The question: at which biaxial strain in its plane does the effective hole mass of ZnHgBr4 (single layer) reach 0.815 mₑ, within 0.009 mₑ? We answer it with SCAN calculations in VASP. The setting is limited to a fixed set. It can take 0, +1.2, +2.4 and +3.6 %, and nothing in between.

At +3.6 %, the first run gives 0.953 mₑ. The first run used the setting at one end of the range, and its value came out too high. Only settings on one side remain, so +2.4 % is next. It gives 0.870 mₑ. From the last two runs, a linear estimate gives about +1.6 %. The closest setting we can use is +1.2 %. This gives 0.814 mₑ. Close enough. The search stops after three runs.